# Search among crystals of space group P3m1 that contain carbon for a target maximum zone-centre phonon frequency without LO shift

A crystal with a maximum zone-centre phonon frequency without LO shift of 746 cm⁻¹, to within 9 cm⁻¹, is to be found among 14 crystals of space group P3m1 that contain carbon. Each candidate is calculated in turn with PBEsol in the unnamed plane-wave code.

For all candidates, the mean atomic mass is known beforehand. The values are listed below.

```
candidate	mean atomic mass (u)
RuMoSiC	59.3
TiAl2W3C2	84.7
TaSi3C4	39.2
HfTaNb2C2	94.9
VMoC	53.0
MgZrSeC	51.6
TiTa3Al2C2	83.6
TaMo2SiC4	56.1
Ge2Pb3C	129.8
WMoSi2C4	48.0
MoGeC2	48.2
ZrNb3Al2C2	56.0
TaNb2MoC2	81.1
Ti2Ta2CN	80.6
```

For crystals of space group P3m1 that contain carbon, earlier results indicate that the maximum zone-centre phonon frequency without LO shift mostly falls as the mean atomic mass rises. Candidates were therefore chosen on this basis.

For the first candidate, RuMoSiC, a value of 590 cm⁻¹ is found. Since the value is too low, a candidate with a lower mean atomic mass is chosen. TaSi3C4 (39.2 u) gives 836 cm⁻¹. A straight line through the last two results puts the target at a mean atomic mass of about 46.6 u. Of the remaining candidates, WMoSi2C4 comes closest (48.0 u), and it gives 817 cm⁻¹. With the result too high, TaMo2SiC4 is taken next, as its mean atomic mass of 56.1 u is higher. It gives 743 cm⁻¹. The target 746 cm⁻¹ is thereby met, so this crystal was taken as the one looked for.